### Minimum direct gap of LaOF (P4/nmm) as a function of strain along [110] under uniaxial stress

The aim is the strain along [110] under uniaxial stress giving LaOF (P4/nmm) a minimum direct gap of 4.76 eV, within 0.01 eV, found by PBE+D3 calculations in SIESTA. Results are available solely for -3.6, -2.4, -1.2 and 0 %.

At −2.4 % the result is 4.65 eV. As the value is too low and the trend unknown, a second run at −3.6 % yields 4.56 eV.

By a straight line through the two latest runs, the target lies at about −0.9 %, so −1.2 % is next, giving 4.71 eV. A linear estimate places the target at about −0.4 %. The run at the nearest setting, 0 %, yields 4.76 eV. This meets the target within the tolerance and concludes the search.